Goal: a volume per atom of 19.28 Å³ for SnF2 (P4_12_12), within 0.01 Å³, by choosing the strain along [100] under uniaxial stress. Method: PET-OMat-S, run in UPET. Only the settings -1.6, -0.8, 0, +0.8 and +1.6 % are open to us.

At 0 %, the first run yields 19.40 Å³. So far the value is too high. We know that stretching a crystal usually gives it more volume. The search therefore moves to -0.8 %. The result is 19.34 Å³.

A linear estimate from the last two runs points to about -1.60 %. The closest setting we can use is -1.6 %. The result there is 19.28 Å³. The result is close enough to 19.28 Å³. The search is complete after three runs.